Calculations with PET-OMat-S, run in UPET, are used to find the strain along [100] under uniaxial stress at which Hf3TiO8 (Immm) has a density of 8.03 g/cm³ to within 0.01 g/cm³. Only the following settings can be calculated: -3, -1.5, 0, +1.5 and +3 %.

First run: 8.07 g/cm³ at 0 %.

Because stretching a crystal usually lowers its density, a value that is too high points towards +1.5 %. That setting yields 8.03 g/cm³.

That is close enough to 8.03 g/cm³, and the search finishes here.